This section follows a search among 12 crystals that contain niobium for a bulk modulus of 314 GPa, within 7 GPa, in which the candidates are calculated one at a time with MACE-MPA-0 in MACE.

Previous calculations have already established the volume per atom of the candidates, and these values are listed here.

```
candidate           volume per atom (Å³)
Zr5NbN6 (P-3m1)                     12.0
Nb12AlAgPt2 (P2/m)                  17.7
HfTiNbVO8 (Pmmm)                    11.7
NbW2Mo2 (C2/m)                      16.3
ZrTaNb2N4 (R-3m)                    11.3
LaNbGe2O8 (I-4m2)                   13.1
Ta2Nb3C5 (Immm)                     11.3
TaNbSe5 (P2/m)                      29.5
Rb2TaNbO6 (Fm-3m)                   13.7
Ta5Nb (P-3m1)                       18.3
Ba2LuNbO6 (Fm-3m)                   15.1
Hf2Ti2NbC5 (Imm2)                   11.4
```

Earlier results for crystals that contain niobium show that those with a larger volume per atom mostly have a lower bulk modulus. This guides the choice among the candidates.

For the first candidate, LaNbGe2O8, the bulk modulus is found to be 156 GPa. Being too low, this points towards a smaller volume per atom. The candidate ZrTaNb2N4, with a volume per atom of 11.3 Å³, gives 316 GPa. That agrees with 314 GPa within the tolerance, so this crystal is the one we were looking for.